The target is a formation energy of -1.4732 eV/atom for Cs2GeSnBr6 (P4/mmm). A deviation of up to 0.0060 eV/atom is acceptable. We change the share of Br replaced by Cl and calculate with PBE+D3 in CP2K. Only the following settings can be chosen for a run: 0, 33.3, 50, 83.3 and 100 %.

We begin at 100 %. The first run gives -1.5663 eV/atom.

A result that is too low at the outermost setting leaves only one direction open. The subsequent run therefore used 50 %, for which the value was -1.5051 eV/atom.

A straight line through the two latest points crosses the target at roughly 24 %. So we go to 33.3 %, the nearest setting. This gives -1.4744 eV/atom.

33.3 % is the answer. It gives -1.4744 eV/atom, which meets the target of -1.4732 eV/atom. This took three runs.